For Nb2AlC (P6_3/mmc), the pressure was sought at which the mean nearest-neighbour distance equalled 2.32 Å to within 0.01 Å. All runs used PBE in the unnamed code. No runs could be made outside the settings 0, 3, 6 and 12 GPa.

At 0 GPa, the initial run yielded 2.36 Å. Because pressure usually brings the atoms closer together, and because the value so far was too high, the search continued with 6 GPa. This run gave 2.34 Å. By linear estimate from the two latest runs, the target lay near 12.0 GPa. The next run used 12 GPa and gave 2.32 Å. This was within the tolerance, and the search ended after three runs.